Aim of this experiment: find the biaxial strain in the (001) plane that brings the volume per atom of YScSi2O7 (C2) to 12.387 Å³ (tolerance 0.020 Å³). Method: PET-OMat-S, as implemented in UPET. Keep in mind that calculations are possible at -1.5, -0.75, 0, +0.75 and +1.5 % and at no other settings.

We begin with -1.5 %, which yields 12.301 Å³.

Known from physics: stretching a crystal usually gives it more volume. With the current value too low, the search moves to 0 % and obtains 12.480 Å³.

The last two runs, joined by a straight line, point to roughly -0.78 %. At -0.75 %, the nearest setting available, the result is 12.392 Å³.

This lies within the tolerance around the target of 12.387 Å³, so the search ends after three runs.

The following table summarises the runs in the sequence in which they were performed.

```
strain (%)  volume per atom (Å³)
-1.5                      12.301
0                         12.480
-0.75                     12.392
```